At which pressure does LiF (rock salt) reach an effective electron mass of 1.054 mₑ, within 0.008 mₑ? We answer that by running PBEsol calculations in Elk. The structures themselves were relaxed beforehand with r2SCAN. Keep in mind that the choices are 0, 5, 10 and 20 GPa. We can't do a run at any other setting.

At 5 GPa, the result is 0.936 mₑ. That's too low, and from one run we can't tell which way to go, so we try 0 GPa. It gives 0.896 mₑ. If you draw a straight line through the last two points, it reaches the target near 19.7 GPa. So we go to 20 GPa, the closest available, and get 1.054 mₑ. So 20 GPa is the answer, with 1.054 mₑ. That took three runs.